This search aimed to find, among 15 crystals of space group R32, one whose formation energy came within 0.100 eV/atom of −1.539 eV/atom. Each candidate was calculated in turn with SevenNet-0 using SevenNet. Earlier calculations had provided the mean nearest-neighbour distance for every candidate. These values are given in the following table.

```json
[
  {"candidate": "Zr3Mn3Bi2", "mean nearest-neighbour distance (Å)": 2.79},
  {"candidate": "KNb2CuO6", "mean nearest-neighbour distance (Å)": 2.08},
  {"candidate": "TiAlO3", "mean nearest-neighbour distance (Å)": 1.95},
  {"candidate": "GaAg3O3", "mean nearest-neighbour distance (Å)": 1.97},
  {"candidate": "Hf2TiN3", "mean nearest-neighbour distance (Å)": 2.23},
  {"candidate": "BaAl2SnO6", "mean nearest-neighbour distance (Å)": 2.02},
  {"candidate": "SrHfAl2O6", "mean nearest-neighbour distance (Å)": 1.97},
  {"candidate": "KLiNb2O6", "mean nearest-neighbour distance (Å)": 2.11},
  {"candidate": "Ba2Au3Sb3O8", "mean nearest-neighbour distance (Å)": 2.24},
  {"candidate": "TaNbH2O6", "mean nearest-neighbour distance (Å)": 1.55},
  {"candidate": "Sr3CaSi8", "mean nearest-neighbour distance (Å)": 2.65},
  {"candidate": "Cr3Pt2W3", "mean nearest-neighbour distance (Å)": 2.50},
  {"candidate": "LaYSc2O6", "mean nearest-neighbour distance (Å)": 2.14},
  {"candidate": "ZrTi2PbO6", "mean nearest-neighbour distance (Å)": 2.06},
  {"candidate": "NaLi3Ta4O12", "mean nearest-neighbour distance (Å)": 2.02}
]
```

For crystals of space group R32, a larger mean nearest-neighbour distance had mostly coincided with a higher formation energy in earlier results, so candidates were selected with this in mind.

First, NaLi3Ta4O12 was calculated, with a result of −2.712 eV/atom. To bring the value up, the search moved to a larger mean nearest-neighbour distance: Ba2Au3Sb3O8, with 2.24 Å, gave −1.058 eV/atom. From the last two results, a straight line suggested a mean nearest-neighbour distance of about 2.18 Å. Among those left, LaYSc2O6 was nearest at 2.14 Å, and its result was −3.514 eV/atom. The last two results, joined by a straight line, pointed to a mean nearest-neighbour distance of about 2.22 Å. The nearest remaining candidate, Hf2TiN3 with 2.23 Å, gave −1.519 eV/atom. This crystal therefore matched the target of −1.539 eV/atom, and the search was complete after four runs.